## Searching films that contain barium for a given ionisation energy

Among 11 films that contain barium, I searched for an ionisation energy of 4.466 eV within 0.040 eV, running PBEsol in GPAW for one candidate at a time.

Earlier calculations give the following band gaps for the candidates:

```
candidate        crystal structure                     film  band gap (eV)
BaZn2P2(101)                I4/mmm                    3.8 Å           0.68
BaS2(001)                     Cmcm                   12.0 Å           0.80
Ba3BrCl5(10-10)                  –  14 Å, Br at the surface           4.37
BaSrPI(11-20)                  R3m                    6.9 Å           0.74
BaP2C(10-10)                  R-3m                    9.0 Å           0.86
BaCaS2(11-20)                 R-3m                    4.2 Å           2.77
BaO2(001)                   I4/mmm                   16.9 Å           2.07
BaSrTe2(110)                     –  10 Å, Sr at the surface           1.57
Ba2PtH6(110)                  Cmce                    8.2 Å           1.96
BaZnSO(100)                   Cmcm                    9.8 Å           2.01
BaGa2As2(010)               P2_1/c                   19.7 Å           0.86
```

Previous results for films that contain barium say that a larger band gap mostly means a higher ionisation energy, at least within this group. The search relies on that.

I started with BaZn2P2(101). Result: 4.116 eV.

Since the value is too low, a larger band gap is needed. BaP2C(10-10), with 0.86 eV, gives 4.492 eV.

This crystal meets the target within the tolerance. Total: two runs.